**The mean nearest-neighbour distance of Hf2TiN3 (P-3m1) as a function of biaxial strain in the (0001) plane**

At which biaxial strain in the (0001) plane does Hf2TiN3 (P-3m1) reach a mean nearest-neighbour distance of 2.167 Å, within 0.002 Å? We answer this with PBEsol calculations in Quantum ESPRESSO. Runs can only be done at -4.5, -3, -1.5 and 0 %.

At -1.5 %, the first result is 2.179 Å.

So far the result is too high. Given that stretching a crystal usually moves its atoms apart, -3 % is the natural next step, and it gives 2.167 Å. Since this falls within the tolerance, no further run is needed.